Which of the films that contain lithium has the wanted band gap

Which of 10 films that contain lithium has a band gap of 1.379 eV, within 0.100 eV? The band gap is calculated for one candidate at a time, with PBE in the unnamed plane-wave code.

Earlier calculations report the mean nearest-neighbour distance for all candidates. The values are collected in the following table.

| candidate | crystal structure | film | mean nearest-neighbour distance (Å) |
|---|---|---|---|
| LiNbO3(10-11) | – | 9 Å, O at the surface | 1.89 |
| Li4CdP2(11-20) | R-3m | 4.4 Å | 2.41 |
| Li2Ga4PtRh(10-10) | R-3m | 5.0 Å | 2.57 |
| LiZrTa(10-10) | P6_3/mmc | 8.2 Å | 2.69 |
| Li4CuAgSb2(11-20) | R3m | 9.2 Å | 2.66 |
| Li2ClF(11-20) | P3m1 | 14.2 Å | 1.96 |
| LiTaO3(11-20) | R3c | 10.4 Å | 1.90 |
| LiLaVO4(100) | P4/nmm | 7.6 Å | 2.01 |
| LiInSe2(010) | Pna2_1 | 12.8 Å | 2.55 |
| Li2Nb2SeO5(10-11) | – | 9 Å, Se at the surface | 1.97 |

Earlier results for films that contain lithium show a trend. Those with a larger mean nearest-neighbour distance mostly have a smaller band gap. We use this to guide the choice.

The first candidate is LiTaO3(11-20). Its band gap comes out at 3.526 eV.

Too high. A crystal with a larger mean nearest-neighbour distance is next. Li4CdP2(11-20) has 2.41 Å and gives 1.350 eV.

The value fits the target within the tolerance. The search ends after two runs.